### Finding the biaxial strain in the (0001) plane that gives TaMo (R-3m) a target density

We want the biaxial strain in the (0001) plane at which TaMo (R-3m) has a density of 13.857 g/cm³, give or take 0.040 g/cm³. The runs below use PBEsol in VASP. The choice is limited to 0, +1.5, +3 and +4.5 %, so any answer has to be one of those.

I started at 0 %, which gives 14.066 g/cm³.

The value so far is too high. Since stretching a crystal usually lowers its density, the next setting to try is +3 %, and that gives 13.606 g/cm³.

A straight line through the last two runs reaches the target at about +1.4 %. The nearest available setting is +1.5 %, which gives 13.853 g/cm³.

That meets the target within the tolerance, and the search ends here.